Take 12 crystals of space group P6_3/mmc. We're looking for a degree of spin polarisation near the Fermi level of 88.0 %, to within 3.0 %. We compute one candidate at a time, with PBE in VASP. First, the volume per atom of each candidate. These come from earlier calculations.

| candidate | volume per atom (Å³) |
|---|---|
| Co3W | 11.551 |
| NaFeSn | 19.553 |
| FeSi | 15.526 |
| ErS | 26.992 |
| InFeO3 | 12.156 |
| CrSi | 17.359 |
| Ce3Al | 25.781 |
| BaVS3 | 22.318 |
| V3Ga | 13.901 |
| TiCuBi | 18.788 |
| Co3Ir | 11.775 |
| GdAlCu | 20.413 |

We look at earlier results for crystals of space group P6_3/mmc. Those with a larger volume per atom mostly show a higher degree of spin polarisation near the Fermi level. So we choose with that in mind.

First candidate: FeSi. Result: 52.5 %. The value is too low, so we move to a larger volume per atom. We take BaVS3 (22.318 Å³) and get 81.7 %. That's below the target. We go for a larger volume per atom: Ce3Al, with 25.781 Å³. Result: 32.4 %. With Ce3Al we drifted away from the target. So there's more to it than the volume per atom. Let's continue. Since the value is too low, the search moves to ErS, whose volume per atom is larger at 26.992 Å³. Its result is 86.7 %. That is within the tolerance of the target. So we have found it, after four runs.